We search 11 films that contain indium for a surface energy of 0.278 J/m², within 0.020 J/m². Candidates are calculated one by one with SevenNet-0 in SevenNet. Each candidate's mean nearest-neighbour distance, taken from earlier calculations:

```
candidate          crystal structure    film  mean nearest-neighbour distance (Å)
GaIn2As2P(11-20)                P3m1   6.3 Å                                 2.51
In2Si2O7(110)                   C2/m  10.4 Å                                 1.74
Ga2InSb2As(11-20)               P3m1   4.3 Å                                 2.58
InAs(110)                zinc blende   4.3 Å                                 2.65
AlIn4Sb2P3(010)                   Cm   4.3 Å                                 2.53
In3SbAsP(100)                   Imm2  11.1 Å                                 2.65
MnAlInCu(110)                   P4mm   8.4 Å                                 2.58
In4CdSb4S(11-20)                 R3m   6.8 Å                                 2.74
Y2Sc2InN5(110)                I4/mmm   7.1 Å                                 2.27
In8Ag3Au(111)                  Pm-3m   3.8 Å                                 2.87
Sc2InN3(110)                  I4/mmm   9.1 Å                                 2.21
```

Earlier results on films that contain indium show mean nearest-neighbour distance and surface energy moving in opposite directions in most cases. So a larger mean nearest-neighbour distance points to a lower surface energy. First comes InAs(110), with a result of 0.346 J/m². The value is too high. Next comes In4CdSb4S(11-20), whose mean nearest-neighbour distance is larger, at 2.74 Å. It gives 0.284 J/m². So this crystal is the one. The search took two runs.